Among 9 crystals of four elements, a crystal with a maximum zone-centre phonon frequency without LO shift of 272.37 cm⁻¹, within 20.00 cm⁻¹, was sought. The maximum zone-centre phonon frequency without LO shift was calculated for one candidate at a time with PET-MAD-S 1.6 in UPET 0.3.1. For each candidate, the bulk modulus is available from earlier calculations and is given in the following table.

| candidate | bulk modulus (GPa) |
|---|---|
| CuAgHgI4 (P222) | 18 |
| ZnSnSbAs (R3m) | 47 |
| Ga4InAs4N (R3m) | 72 |
| GaCuSeS (P-4) | 70 |
| In2BAsP2 (Cm) | 80 |
| ScAl2Ga3N6 (P3m1) | 185 |
| SrLi4Se2Cl2 (P4/mmm) | 26 |
| Rb2AgPdF6 (I4/mmm) | 62 |
| Al2GaAsP2 (I-4m2) | 74 |

The choice of candidates relied on earlier results for crystals of four elements, in which the maximum zone-centre phonon frequency without LO shift is mostly higher where the bulk modulus is higher. For Ga4InAs4N, the first candidate, the calculated maximum zone-centre phonon frequency without LO shift is 576.26 cm⁻¹. The result is too high. The next candidate, CuAgHgI4, has a lower bulk modulus (18 GPa) and gives 140.11 cm⁻¹. A straight line through the last two points reaches the target at a bulk modulus of about 34 GPa. Among the candidates not yet calculated, SrLi4Se2Cl2 (26 GPa) is closest and yields 471.63 cm⁻¹. The search ended without a match. From the results obtained and the selection rule, the target crystal is expected to have a bulk modulus between 18 GPa and 26 GPa, but none of the untried candidates falls in this interval. The closest value was obtained for CuAgHgI4, at 140.11 cm⁻¹.